**Which share of Li replaced by Na gives the wanted volume per atom for LiH (rock salt)**

Target: a volume per atom of 13.60 Å³ for LiH (rock salt), within 0.30 Å³. I vary the share of Li replaced by Na and calculate with r2SCAN+D4, using the unnamed code. Runs are possible at 0, 25, 50, 75 and 100 % only.

First run, at 75 %: 12.43 Å³. The result is too low. With only one point I do not know which way to move, so I run 50 %: 11.11 Å³. A straight line through the last two runs reaches the target at about 97 %. The nearest setting available is 100 %, which gives 13.66 Å³. That meets the target of 13.60 Å³, and I end the search.